Here I determine, with optB88-vdW calculations in VASP, the biaxial strain in the (0001) plane at which HfSe2 (CdI2 type) has a density of 7.691 g/cm³ within 0.030 g/cm³. I could only run the calculations at -3, -1.5, 0, +1.5 and +3 %.

Starting at −1.5 %, I get 7.487 g/cm³.

So far the result is too low, and stretching a crystal usually lowers its density. I therefore tried −3 % next and got 7.670 g/cm³. This is within the tolerance, so I stopped after two runs.